# Matching the strain normal to the plane of WMoN2 (P-6m2) to a target by changing the biaxial strain in the (0001) plane

We search for the biaxial strain in the (0001) plane that brings the strain normal to the plane of WMoN2 (P-6m2) to 0.58 % ± 0.10 %. All runs use PET-OMat-S in UPET 0.3.1. Only the settings -2.4, -1.2, +1.2 and +2.4 % can be used.

The first run, at +1.2 %, gives -0.69 %. The value so far is too low. Since a crystal that is stretched in a plane usually gets thinner across it, the next setting is -1.2 %. It gives 0.63 %. The target is met within the tolerance, and the search is complete. An interpolation between runs puts the exact value of 0.58 % at about -1.11 %.